# Progress report: searching crystals that contain selenium for a chosen formation energy

This search covers 12 crystals that contain selenium. The aim is a formation energy of -0.4383 eV/atom, with a tolerance of 0.0400 eV/atom, and the formation energy is computed with PBE+D3(BJ) in the unnamed code for one candidate at a time.

We start from the volume per atom of each candidate, which earlier calculations provide:

| candidate | structure | volume per atom (Å³) |
|---|---|---|
| NbWSeS3 | P3m1 | 18.61 |
| As4SeS5 | Cm | 20.89 |
| Ge2TeSeS2 | P3m1 | 21.64 |
| Al3GaTe2Se2 | P3m1 | 27.36 |
| InSb3Se6 | R3m | 25.95 |
| Bi3AsTe3Se3 | R3m | 29.08 |
| TiPt3Se7S | Pm | 20.20 |
| WMo3Se2S6 | Pm | 17.96 |
| Te7Se5 | P1 | 28.85 |
| Zr3Se4S2 | C2/m | 23.62 |
| TiSe2 | CdI2 type | 20.53 |
| ZnHgSeS | R3m | 24.13 |

A useful guide comes from earlier results for crystals that contain selenium: where the volume per atom is larger, the formation energy is mostly higher as well.

We started with Zr3Se4S2, which gives -1.4537 eV/atom. This falls short of the target. A candidate with a larger volume per atom is needed, and Bi3AsTe3Se3, with a volume per atom of 29.08 Å³, gives -0.2531 eV/atom. A linear estimate from the two most recent results gives a volume per atom of about 28.24 Å³. The nearest remaining crystal is Te7Se5, with 28.85 Å³, and it gives 0.0042 eV/atom. Here the rule of thumb fails. Te7Se5 moves away from the target, so more than the volume per atom matters. Since the value is too high, we picked ZnHgSeS, which has a smaller volume per atom of 24.13 Å³. The result is -0.4532 eV/atom. With this value inside the tolerance, the search is complete and this crystal is the answer.